**Share of Te replaced by Se required for a given lattice parameter a of Sb2Te3 (R-3m)**

Question: at which share of Te replaced by Se does the lattice parameter a of Sb2Te3 (R-3m) reach 7.31 Å, within 0.03 Å? Calculations with PET-OMat-S+D3(BJ) in UPET are used to answer it. Runs are possible only at the following settings: 0, 33.3, 66.7, 83.3 and 100 %.

A first calculation at 0 % gives 7.42 Å.

Because the starting setting lies at the edge of the range and its result is too high, the remaining settings all lie on one side. Of these, 66.7 % is run next and yields 7.11 Å.

The last two runs define a straight line that meets the target at about 24 %. At 33.3 %, the nearest setting available, the result is 7.25 Å.

Neither 0 % nor 33.3 % reaches the tolerance, although the target of 7.31 Å lies between their results and the two settings are neighbours. The search therefore ends without a match. Closest: 33.3 %, with 7.25 Å. By linear interpolation, the target would be reached at about 22 %.